Calculations with r2SCAN in VASP 6.6.1 determine at which biaxial strain in the (001) plane the in-plane stress of IrRe3 (I4/mmm) reaches -10.55 GPa, to within 2.00 GPa. Calculations are available only at -2, -1, +1 and +2 %.

The search starts at -1 %, which gives -7.22 GPa. The current value is too high, and more stretching needs more tensile stress. This points to -2 % as the next setting. It gives -15.30 GPa. The search ends without a match. The neighbouring settings -2 % and -1 % give results on either side of -10.55 GPa, both outside the tolerance. -1 % comes closest, with -7.22 GPa. Linear interpolation puts the target at about -1.4 %.